The question is which pressure brings the change in volume per atom of ZnAg2SnS4 (I-42m) to −4.3 %, within 0.3 %. Runs with r2SCAN in VASP are used to find it. Each calculation must use one of the settings 1.5, 3, 4.5 and 6 GPa. Settings outside this list are not available.

The first run, at 1.5 GPa, gives −2.2 %. The first run was made at an extreme setting. Its result was too high. This left only the settings on one side as candidates. The next choice was 4.5 GPa, which gave −6.0 %.

A straight line through the last two runs reaches the target at about 3.2 GPa. The nearest available setting is 3 GPa, which gives −4.3 %. This result lies within the tolerance, so the search ends here.